# On the strain along [0001] under uniaxial stress required for a prescribed volume per atom of Ta2CN (P-6m2)

At which strain along [0001] under uniaxial stress does the volume per atom of Ta2CN (P-6m2) attain 10.90 Å³, within a tolerance of 0.01 Å³? This question is addressed by SCAN calculations in VASP 6.6.1. In the present work, only the settings -1.2, 0, +1.2 and +2.4 % were accessible to calculation.

The search starts at 0 % and returns 10.98 Å³.
The value obtained so far is too high. Since stretching a crystal usually gives it more volume, the next run used −1.2 %, which gave 10.90 Å³.
With this result inside the tolerance, the search is complete after two runs in total.